Calculations with CHGNet 0.3.0 in the chgnet package locate the strain along [100] under uniaxial stress that brings the volume per atom of Mg2As2O7 (C2/m) to 12.325 Å³, within 0.009 Å³. The runs are restricted to -1.6, -0.8, 0, +0.8 and +1.6 %.

Initially, at +1.6 %, the value is 12.408 Å³. With the current value too high, the search moves to 0 %, because stretching a crystal usually gives it more volume. This setting gives 12.326 Å³. As this lies within the tolerance, no further runs are needed. The search took two runs.